Runs with PBE+D4 in CP2K 2026.2 were used to locate the biaxial strain in the (111) plane at which the in-plane stress of AlN (rock salt) equals −6.224 GPa to within 1.000 GPa. Runs are restricted to the following settings: -1.6, -0.8, +0.8 and +1.6 %.

The first run, at +0.8 %, gives 5.670 GPa. So far the value is too high. The next setting follows from the fact that more stretching needs more tensile stress, which points to −1.6 %. Its result is −12.602 GPa. Linearly, the last two runs point to about −0.76 %. The nearest setting is −0.8 %, and the calculation there gives −6.083 GPa. That meets the target within the tolerance, and the search ends there.